Target: a lattice parameter c of 5.85 Å ± 0.02 Å for LiBSe2 (Cm). Runs with PBEsol in GPAW 26.7.0 vary the pressure until the target is met. Runs are possible only at 0, 5, 10, 15 and 20 GPa.

The first try uses 0 GPa and yields 6.18 Å.

The value so far is too high. Since pressure usually shortens the lattice parameters, the next run uses 10 GPa. It gives 5.92 Å.

A straight line through the last two runs reaches the target near 12.7 GPa. The nearest available setting is 15 GPa, which gives 5.85 Å.

With this result inside the tolerance, the search ends. It takes three runs in all.